**Locating the biaxial strain in the (10-10) plane at which TaNbN2 (P-6m2) attains a target Fermi velocity**

Calculations with PBEsol+SOC, performed in VASP 6.6.1, are used to determine the biaxial strain in the (10-10) plane at which the Fermi velocity of TaNbN2 (P-6m2) equals 4.085 ×10⁵ m/s to within 0.010 ×10⁵ m/s. All structures were first relaxed using PBEsol, and the present calculations were performed on these relaxed structures. Calculations are available only at the following settings: 0, +1.2, +2.4 and +3.6 %.

The initial setting is 0 %. This gives 4.561 ×10⁵ m/s. The first run lay at the limit of the available settings, and its value is too high. Of the settings left, +1.2 % is taken next. The result is 4.302 ×10⁵ m/s.

A straight line through the last two results reaches the target at about +2.2 %. The nearest available setting, +2.4 %, gives 4.115 ×10⁵ m/s. The last step brought the value closer but fell short, so the setting is advanced to +3.6 %. The result is 4.082 ×10⁵ m/s. This is within the tolerance around the target, and no further runs are needed. The search required four runs in total.